Searching among crystals of space group P4/mmm for a given transverse speed of sound

This section searches 13 crystals of space group P4/mmm for a crystal with a transverse speed of sound of 4.9 km/s, to within 0.1 km/s. Each candidate in turn is calculated in the unnamed code with PBEsol.

The table that follows lists the mean nearest-neighbour distance of each candidate, taken from earlier calculations.

| candidate | mean nearest-neighbour distance (Å) |
|---|---|
| CaZrAl2O6 | 1.97 |
| HfTiPd6 | 2.74 |
| Al2RhIr | 2.58 |
| Ta3Ru2W | 2.72 |
| TiAl | 2.80 |
| TaCo2Cu | 2.52 |
| TaAl3Ni2 | 2.53 |
| Ta2IrW | 2.76 |
| NbCu2Pt | 2.66 |
| MgTaPt2 | 2.78 |
| NiW | 2.63 |
| Hf2TaNbC4 | 2.24 |
| Cu2AgRh | 2.58 |

Among crystals of space group P4/mmm, a larger mean nearest-neighbour distance has mostly gone together with a lower transverse speed of sound in earlier results, and the search makes use of this. For NiW, the first candidate, the calculation gives 2.7 km/s. With the last value too low, Hf2TaNbC4 is taken next, as its mean nearest-neighbour distance (2.24 Å) is smaller. The calculation yields 4.2 km/s. Fitting a straight line to the last two results gives about 2.06 Å as the mean nearest-neighbour distance for the target. With 1.97 Å, CaZrAl2O6 is the nearest candidate left, and it comes out at 5.4 km/s. In this case the search yields no crystal that meets the requirement. According to the calculations and the rule that directed the choice of candidates, the mean nearest-neighbour distance sought lies between 1.97 Å and 2.24 Å. None of the untried crystals has a value there. The closest of the results, 5.4 km/s, was obtained for CaZrAl2O6 in the course of three runs.